**Adjusting strain along [0001] under uniaxial stress to reach a chosen volume per atom in Cd3SeS2 (P3m1)**

At which strain along [0001] under uniaxial stress does the volume per atom of Cd3SeS2 (P3m1) come to 25.627 Å³, within 0.020 Å³? Calculations with Stillinger-Weber, run in LAMMPS, are used to settle this. The available settings are -1, 0, +1 and +2 %, and runs at any other setting are not possible.

The initial run is made at 0 % and returns 25.759 Å³. The value obtained so far is too high. Because stretching a crystal usually gives it more volume, the search moves to -1 %, which gives 25.613 Å³.

Since the result falls inside the tolerance, the search is complete after two runs. If the results are interpolated, exactly 25.627 Å³ corresponds to a setting of about -0.90 %.